The question considered is which of 11 films with (110) faces reaches an ionisation energy of 4.378 eV, with a tolerance of 0.100 eV. The ionisation energy is computed candidate by candidate, with r2SCAN+rVV10 in VASP. The geometries used here were obtained from an earlier relaxation with r2SCAN.

The table below lists, for each candidate, the band gap obtained in earlier calculations.

```
candidate	crystal structure	film	band gap (eV)
BN(110)	zinc blende	11.5 Å	3.1
MgSiAs2(110)	I-42d	4.2 Å	1.4
LaVO4(110)	I4_1/amd	10.5 Å	3.2
Mg2SeS(110)	P4/mmm	5.3 Å	3.4
TaC(110)	zinc blende	6.8 Å	0.3
AlN(110)	zinc blende	7.7 Å	2.8
HgS(110)	zinc blende	4.2 Å	1.4
HgSe(110)	zinc blende	4.3 Å	1.4
ZrSiO4(110)	I4_1/amd	9.4 Å	4.7
PbSe(110)	rock salt	13.2 Å	1.2
BP(110)	zinc blende	19.2 Å	0.6
```

The choice of candidate is guided by earlier results for films with (110) faces: where the band gap is larger, the ionisation energy is mostly higher as well. The search starts with MgSiAs2(110), which gives 5.642 eV. The value is above the target. Next comes a crystal with a smaller band gap: TaC(110), at 0.3 eV. Its result is 4.394 eV. This crystal is the one that was sought, and the search ends here.